The aim is to determine at which strain along [001] under uniaxial stress the volume per atom of Ba4BiSb2AsO12 (I4/mmm) reaches 14.90 Å³, within 0.01 Å³. This is addressed with calculations at the PBEsol level in VASP. Calculations are available only at -1, 0, +1 and +2 %.

At 0 %, the starting point, the calculation gives 14.73 Å³.

Stretching a crystal usually gives it more volume, as is known. As the value so far is too low, the search continues with +2 %, which produces 14.90 Å³. The value is thus close enough to the target of 14.90 Å³, and the search concludes.